The aim here is to find the biaxial strain in the (10-10) plane at which the band gap of Na2BrCl (R-3m) reaches 4.45 eV, to within 0.01 eV. This was done with calculations using PBE+D3(BJ) in SIESTA 5.4.2. For this part of the report, the only settings that could be modelled were -1, 0, +1 and +2 %.

I started at +2 %, which gives 4.27 eV.

The first run used the setting at one end of the available range, and the value it gave was too low. This meant that only the settings on one side of it were left to try, so the next run used +1 %, which gave 4.36 eV.

The last two runs, joined by a straight line, point to about 0.0 %. At 0 %, the closest setting to that, the value is 4.45 eV.

This is within the tolerance, so the search ended here.